## Log: band gap of ScZnGaO4 (R3m) as a function of biaxial strain in the (0001) plane

Using PBEsol in the unnamed code, I vary the biaxial strain in the (0001) plane until the band gap of ScZnGaO4 (R3m) is 2.43 eV to within 0.01 eV. Runs are possible at -0.75, 0, +0.75 and +1.5 % and at no other setting.

The first run, at 0 %, gives 2.37 eV. Too low. With a single point I cannot tell the direction, so I tried +1.5 % as well and got 2.43 eV. Good enough: the result is within tolerance, and I made two runs in total.